## Target maximum zone-centre phonon frequency without LO shift within crystals of space group P3m1

Which of 13 crystals of space group P3m1 has a maximum zone-centre phonon frequency without LO shift of 587.0 cm⁻¹, within 10.0 cm⁻¹? The maximum zone-centre phonon frequency without LO shift is calculated with PET-OMAD-S+D3(BJ) in UPET 0.3.1, one candidate at a time. For each candidate, the mean nearest-neighbour distance from earlier calculations is as follows.

```
candidate	mean nearest-neighbour distance (Å)
LaYO3	2.3133
Al2Ga5InS8	2.3369
Zn2Cd4Se3S3	2.4528
ScInN2	2.0944
MgZn5Te3Se3	2.4881
Cd6TeSe3S2	2.5712
ZnCdTe2	2.6487
Mg3Te2S	2.5805
Al4TeSe2S	2.4546
Si5PbC6	1.8965
GaInSb2	2.6784
Cd2PI	2.5647
Al4TeSeS2	2.4226
```

The choice is guided by earlier results for crystals of space group P3m1: where the mean nearest-neighbour distance is larger, the maximum zone-centre phonon frequency without LO shift is mostly lower.

The search starts with Cd2PI, which gives 321.1 cm⁻¹.

The result falls short, so the search moves to a smaller mean nearest-neighbour distance: LaYO3 (2.3133 Å) yields 465.0 cm⁻¹.

A straight line through the last two results puts the target at a mean nearest-neighbour distance of about 2.1002 Å. Of those left, ScInN2 comes nearest (2.0944 Å) and gives 581.1 cm⁻¹.

The match to 587.0 cm⁻¹ identifies this crystal as the one sought. Three runs were made in all.